We searched for the strain along [1-100] under uniaxial stress at which the mean nearest-neighbour distance of In2O3 (R-3c) equals 2.1199 Å to within 0.0010 Å. All runs used HSE06 as implemented in VASP 6.6.1. The calculations are limited to -4.5, -3, -1.5 and 0 %.

The first run, at 0 %, gave 2.1281 Å.
So far the result is too high. It is known that stretching a crystal usually moves its atoms apart. The search therefore moves to −3 %. There the value is 2.1121 Å.
From the last two runs, a linear estimate puts the target at about −1.5 %. The run at the nearest setting, −1.5 %, yielded 2.1198 Å.
This lies within the tolerance of the target value. No further runs are needed.